**Locating the thickness of a film with (110) faces at which ThCl4 (I4_1/amd) reached the desired minimum direct gap**

The search concerned ThCl4 (I4_1/amd): at which thickness of a film with (110) faces would its minimum direct gap be 5.24 eV, within 0.01 eV? It was carried out with HSEsol in the unnamed plane-wave code. The atomic positions and cells had been relaxed with r2SCAN before the present calculations were made. Calculations could be performed at 9, 11.9, 14.9 and 17.9 Å, and at these settings alone.

A first run was made at 14.9 Å. It gave 5.27 eV. As the result lay above the target and the direction was not yet known, a second run was made at 9 Å. This gave 5.46 eV. Going the other way, to 17.9 Å, gave 5.24 eV, since the last step had led away from the target. It fell within the tolerance, so the search stopped at this point.

The entries in the table below follow the sequence in which the calculations were performed.

| thickness (Å) | minimum direct gap (eV) |
|---|---|
| 14.9 | 5.27 |
| 9 | 5.46 |
| 17.9 | 5.24 |